The effective hole mass of crystals of three elements: a screening

Which of 12 crystals of three elements has an effective hole mass of 1.6 mₑ, within 0.1 mₑ? We calculate the effective hole mass with r2SCAN in VASP 6.6.1, one candidate at a time.

We know the band gap of each candidate from earlier calculations, and the table shows these values.

| candidate | structure | band gap (eV) |
|---|---|---|
| BaGe6N8 | Imm2 | 3.418 |
| Y2TeO2 | I4/mmm | 1.431 |
| LiInO2 | I4_1/amd | 2.558 |
| SnSiO3 | R3m | 1.131 |
| Be4HgTe5 | I-4 | 2.092 |
| AlBAs2 | P-4m2 | 0.955 |
| WSnO4 | P2_13 | 3.853 |
| HfSnO3 | cubic perovskite | 2.133 |
| Mg4Zn3O7 | C2/m | 2.939 |
| InHO2 | Pmn2_1 | 2.544 |
| CaTiN2 | I-42d | 3.028 |
| TiSiO4 | I4_1md | 2.062 |

Earlier results for crystals of three elements guide the search. In these crystals, the effective hole mass is mostly larger when the band gap is larger.

The first candidate, AlBAs2, gives 0.2 mₑ. The result lies below the target. We therefore turn to TiSiO4, whose band gap of 2.062 eV is larger, and obtain 1.6 mₑ. The crystal thus fulfils the condition, and the search ends after two runs.